The question here is at which biaxial strain in the (0001) plane the mean nearest-neighbour distance of La2O3 (P6/mmm) reaches 2.456 Å, within 0.002 Å. We answer it with MACE-MPA-0 calculations in MACE. We were able to run the calculations at -2, -1, 0, +1 and +2 %, and at no other settings.

The initial setting is -1 %, and it gives 2.447 Å. Because stretching a crystal usually moves its atoms apart, a result that is too low tells us which side of the range to try next. We therefore choose 0 % and obtain 2.457 Å.

Since this matches the target of 2.456 Å within the tolerance, no further runs are needed. If the runs are interpolated, 2.456 Å itself corresponds to roughly -0.10 %.